### Finding the biaxial strain in the (100) plane at which MnCo2WP2 (Pmn2_1) reaches a chosen volume per atom

The question here is at which biaxial strain in the (100) plane the volume per atom of MnCo2WP2 (Pmn2_1) reaches 11.589 Å³, within 0.010 Å³. Calculations with PBEsol in VASP 6.6.1 answer it. Keep in mind that we can only run the calculations at 0, +1, +2 and +3 %, so the answer has to be one of those settings.

At 0 %, the starting point, the result is 11.401 Å³.
The current result is too low, and stretching a crystal usually gives it more volume. Putting those two together, the next setting to try was +2 %. It gave 11.591 Å³.
That is within the tolerance, so the search stops here.